### On the share of Ga replaced by In required for a given formation energy of Ga3AsP2 (Cc)

The question considered here is which share of Ga replaced by In gives Ga3AsP2 (Cc) a formation energy of -0.3776 eV/atom, to within 0.0040 eV/atom. It is answered with r2SCAN calculations carried out in the unnamed plane-wave code. The set of settings at which calculations were possible is limited to 0, 33.3, 66.7, 83.3 and 100 %.

A first run is made at 66.7 %, giving -0.4071 eV/atom. The result falls short of the target, but one run alone does not show which way to move. A second run at 0 % gives -0.5005 eV/atom. Drawing a straight line through the two most recent results suggests about 88 %. The run is therefore made at 83.3 %, the nearest available setting, and yields -0.3894 eV/atom. Although the previous step brought the value closer to the target, it did not go far enough. The next run is made further on, at 100 %, and yields -0.3795 eV/atom. With this result inside the tolerance, the search is complete after four runs.